Using PBE in VASP, we calculate the bulk modulus of 12 crystals of space group P4/mmm that contain platinum one by one until a value of 187.25 GPa, within 4.00 GPa, is found.

As a starting point, the table below gives the formation energy of each candidate, taken from earlier calculations.

\begin{tabular}{lr}
\hline
candidate & formation energy (eV/atom) \\
\hline
Fe2Co2NiPt & -0.020 \\
Fe3Pd2Pt & -0.116 \\
Y2ZnPt & -0.801 \\
Al2CoPt & -0.759 \\
Fe2PdPt & -0.147 \\
AgPt & 0.049 \\
ZnPt & -0.550 \\
FePt & -0.232 \\
Fe3Co2Pt & -0.089 \\
LaPt2Sn & -0.744 \\
AuPt & 0.080 \\
PdPt & -0.030 \\
\hline
\end{tabular}

Among crystals of space group P4/mmm that contain platinum, a higher formation energy has mostly gone together with a higher bulk modulus in earlier results, and the choice of candidates is guided by this.

1. A first calculation for AgPt yields 156.81 GPa.
2. The value falls short of the target, so we turn to a higher formation energy and calculate AuPt (0.080 eV/atom), which yields 188.74 GPa.

This value agrees with the target of 187.25 GPa within the tolerance, so this crystal is the one looked for.